The question is at which thickness of a film with (11-20) faces the electron affinity of Al2AsP (R3m) reaches 5.2 eV, to within 0.1 eV. We answer it by calculation with PBEsol in Quantum ESPRESSO. The structures used here were not relaxed with the same method. They had been relaxed earlier with PBE. It is worth stating the constraint explicitly: the only settings available for runs are 6, 9.9, 13.9 and 17.9 Å.

The first run, at 13.9 Å, gives 4.6 eV. We are too low, but one run does not show which direction raises the value. A second run at 9.9 Å gives 4.7 eV. Since the change went the right way but not far enough, the next run is at 6 Å. It gives 5.2 eV. This result is within the tolerance, so the search is finished.